Goal of this workflow: a density of 4.21 g/cm³ (within 0.01 g/cm³) for Na2Zn2SeC (P4mm), reached by adjusting the strain along [110] under uniaxial stress. Each run is a PBEsol calculation in VASP. The set of settings that can be run is fixed to -1.5, 0, +1.5 and +3 %.

Our first setting is 0 %, which gives 4.24 g/cm³. The result so far is too high. Since stretching a crystal usually lowers its density, the next run moves to +1.5 %, which gives 4.20 g/cm³. The result falls within the tolerance, which completes the search. Interpolated between runs, the setting for exactly 4.21 g/cm³ comes to about +1.13 %.